The aim is to find the strain along [010] under uniaxial stress at which the transverse strain of Ag3Au3Sn2 (Pmm2) reaches 0.315 %, within 0.060 %. This is determined from PBEsol calculations in GPAW 26.7.0. No runs can be made at settings other than -1.6, -0.8, +0.8 and +1.6 %.

The initial run is at -1.6 %. It gives 0.663 %. The last result is too high. Given that a crystal that is stretched in one direction usually shrinks across it, the search moves to +0.8 %. This setting yields -0.280 %.

The linear estimate from the last two runs is about -0.71 %. The closest setting that can be run is -0.8 %, and it gives 0.315 %. This meets the target within the tolerance. The search ends after three runs.

All runs are summarised below in order of execution.

```
strain (%)  transverse strain (%)
-1.6                        0.663
0.8                        -0.280
-0.8                        0.315
```